Locating a desired density among crystals that contain oxygen

To find a crystal with a density of 7.2 g/cm³ (tolerance 0.2 g/cm³) among 9 crystals that contain oxygen, we calculated candidates individually with MACE-MPA-0 in MACE. Already known for all candidates, the mean atomic mass is shown below.

| candidate | mean atomic mass (u) |
|---|---|
| In2O3 (Pbcn) | 55.53 |
| Ta4Ag2O11 (R-3c) | 65.62 |
| ZrSiGeSnO8 (P1) | 36.55 |
| Si3GeO8 (P3m1) | 23.74 |
| Zr6CO (P312) | 71.92 |
| LuSc3O6 (R3) | 40.58 |
| MgTi2O4 (spinel) | 26.29 |
| TiPbSeO2 (P4/mmm) | 73.21 |
| Ga2O3 (P3_121) | 37.49 |

Guided by earlier results for crystals that contain oxygen, candidates were chosen on the basis that a higher mean atomic mass mostly goes with a higher density among them. We began with Ga2O3, whose density comes out as 4.4 g/cm³. Next, Ta4Ag2O11 was chosen for its higher mean atomic mass of 65.62 u, since the previous value was too low. It yields 8.7 g/cm³. Assuming a linear relation between the last two points, the target corresponds to a mean atomic mass of roughly 55.81 u. Among the candidates left, In2O3 is closest at 55.53 u, and it yields 7.2 g/cm³. This value for In2O3, 7.2 g/cm³, meets the target, completing the search.